**Finding the share of As replaced by P that gives GaAs (zinc blende) the wanted transverse speed of sound**

We look for the share of As replaced by P that gives GaAs (zinc blende) a transverse speed of sound of 3.0 km/s, within 0.1 km/s, using PBEsol calculations in VASP. You may choose from 0, 25, 50, 75 and 100 %, and no other settings are possible.

At 100 %, the first run gives 3.6 km/s. Since the starting setting was an extreme one and its result came out too high, the search can only move in one direction. Trying 75 % gives 3.4 km/s. Drawing a straight line through the last two results gives an estimate of about 25 %. We run at 25 %, the nearest available setting, and get 3.0 km/s. That is close enough to 3.0 km/s to lie within the tolerance, so the search stops after three runs.